For NiCu (R-3m), the biaxial strain in the (0001) plane is varied until the mean nearest-neighbour distance comes within 0.01 Å of 2.45 Å. All runs use MACE-MPA-0 in MACE 0.3.16. Only -3.6, -2.4, -1.2 and 0 % can be used as settings.

Starting at 0 % gives a value of 2.51 Å. So far the result is too high. Since stretching a crystal usually moves its atoms apart, the search moves to −1.2 %. The value there is 2.48 Å. The last two points, joined by a straight line, meet the target at about −2.4 %. The closest setting on offer is −2.4 %. There the value is 2.45 Å. The result meets the target within the tolerance. No further runs are needed.